The goal is to find which of 8 films with (110) faces has an ionisation energy of 7.48 eV, within 0.10 eV. The ionisation energy is calculated with HSE06 in VASP 6.6.1, one candidate at a time. Earlier calculations give the band gap for every candidate. We collect them in the following table.

| candidate | crystal structure | film | band gap (eV) |
|---|---|---|---|
| MgZnTe2(110) | I-42d | 20.0 Å | 2.838 |
| Mg3BN3(110) | P4/mmm | 6.5 Å | 1.640 |
| HC2N3(110) | Cmc2_1 | 7.7 Å | 4.488 |
| GeSn4Te5(110) | I4 | 13.9 Å | 1.183 |
| ZrO2(110) | P2_1/c | 3.6 Å | 5.428 |
| Pb3TeSe2(110) | P2/m | 11.4 Å | 0.969 |
| CdSn4Se5(110) | I4/m | 13.2 Å | 0.939 |
| La2SeNF(110) | C2/m | 15.1 Å | 3.058 |

Earlier results for films with (110) faces show a trend. Those with a larger band gap mostly have a higher ionisation energy. We use this to guide the choice.

First, La2SeNF(110) is calculated. The result is 4.92 eV.

The value lies below the target. A crystal with a larger band gap is therefore next. This is ZrO2(110), at 5.428 eV. The result is 7.51 eV.

The result lies within the tolerance. This crystal is the answer, found after two runs.